**Locating a crystal of a given electron affinity among sheets that contain selenium**

Using HSE06@PBE in GPAW 26.7.0, we calculate the electron affinity of 14 sheets that contain selenium one by one until one reaches 4.611 eV within 0.080 eV. We take the crystal structures as relaxed with PBE+D3(BJ) and do not relax them again.

The table below lists the band gap of every candidate from earlier calculations.

| candidate | form | band gap (eV) |
|---|---|---|
| GeAsSe | 2 layers | 2.4 |
| Bi4Se3S3 | 2 layers | 1.0 |
| In6TeSe4S | single layer | 1.8 |
| HfSn2Se6 | single layer | 1.0 |
| BiSbTeSe2 | single layer | 1.4 |
| ZrHf2SeS5 | 2 layers | 1.7 |
| Hf3SeS5 | single layer | 1.8 |
| Bi2TeSe2 | 3 layers | 1.1 |
| HfSe2 | 5 layers | 1.1 |
| ZnSe | 2 layers | 3.0 |
| WSe2 | turned 180°, Se over Se | 2.0 |
| ZrHfSeS3 | 2 layers | 1.6 |
| AlAuSe2 | 2 layers | 1.2 |
| SnSe2 | parallel, Se over Sn | 1.0 |

Earlier results for sheets that contain selenium show that those with a larger band gap mostly have a smaller electron affinity. This guides the choice of candidates.

The first candidate is WSe2, and its electron affinity comes out as 3.301 eV.

The value falls short, so we move to Bi4Se3S3, with a smaller band gap of 1.0 eV. It returns 4.999 eV.

A linear estimate from the last two results suggests a band gap of about 1.2 eV. Among those left, AlAuSe2 is nearest, at 1.2 eV. Its result is 4.011 eV.

Too low. The next candidate, Bi2TeSe2, has a smaller band gap (1.1 eV) and yields 4.614 eV.

It is the crystal the search is after, so no further candidate is checked.